Using r2SCAN in GPAW, we search for the strain along [001] under uniaxial stress at which the uniaxial stress of NaBr (rock salt) lies within 0.09 GPa of -1.00 GPa. Only the settings -2, -1, +1 and +2 % are open to calculation, so the search proceeds over this list alone.

Our first run is made at +2 %, and it gives 0.79 GPa. So far the value is too high. Since more stretching needs more tensile stress, the next setting should lie on the side that corrects this, and we therefore try +1 %, which gives 0.42 GPa. A straight line through the last two runs reaches the target at about -2.8 %. The nearest available setting is -2 %, and it gives -1.03 GPa. The result is within the tolerance of the target, so we stop here, having made three runs.

To close the exercise, the table below summarizes each run in the sequence in which it was made.

| strain (%) | uniaxial stress (GPa) |
|---|---|
| 2 | 0.79 |
| 1 | 0.42 |
| -2 | -1.03 |